The question is which pressure brings the density of GaInO3 (R-3) to 7.074 g/cm³, within 0.030 g/cm³. Calculations with PBEsol in SIESTA answer it. Runs are available only at 0, 4, 8 and 16 GPa.

The search begins at 0 GPa, with a result of 6.774 g/cm³.

The result so far is too low, and pressure raises the density. This points to 4 GPa, which gives 6.919 g/cm³.

The last two runs, joined by a straight line, put the target near 8.3 GPa. The run at 8 GPa, the closest setting available, gives 7.055 g/cm³.

The run at 8 GPa meets the target of 7.074 g/cm³ with 7.055 g/cm³, after three runs.